# Among films that contain gallium, a crystal with a given electron affinity

Here 12 films that contain gallium are searched for an electron affinity of 4.8 eV, within 0.1 eV, with one candidate at a time calculated by r2SCAN in GPAW 26.7.0.

Earlier calculations provide the band gap for every candidate, as collected in the following table.

```
candidate         crystal structure    film  band gap (eV)
Al2GaSb2As(100)                Imm2   6.4 Å           0.44
AlGa2Sb2As(100)                Imm2   6.4 Å           0.21
Al2GaAs3(11-20)                P3m1   8.0 Å           1.46
Ga2In2SbAs3(010)                 Cm  10.6 Å           0.90
GaTlTe2(100)                 I4/mcm   4.2 Å           1.08
Al2GaSb3(11-20)                P3m1   8.7 Å           0.99
Ga2InSbAs2(100)                Imm2   4.2 Å           1.58
Ga2BAs3(11-20)                 P3m1   5.8 Å           0.28
GaInSb2(11-20)                  R3m   8.9 Å           0.89
GaIn3Sb2As2(010)                 Cm  11.0 Å           0.78
CsGaS2(001)                    C2/c   5.5 Å           3.42
ZnGa2S4(101)                  I-42m   9.3 Å           2.47
```

The choice is guided by earlier results for films that contain gallium: in these, a larger band gap mostly comes with a smaller electron affinity.

1. Calculated first, CsGaS2(001) gives 1.6 eV.
2. That is too low, so a crystal with a smaller band gap comes next: AlGa2Sb2As(100), whose band gap is 0.21 eV. It gives 4.7 eV.

Since this is within the tolerance of the target value, this crystal is the one that was looked for, found after two runs.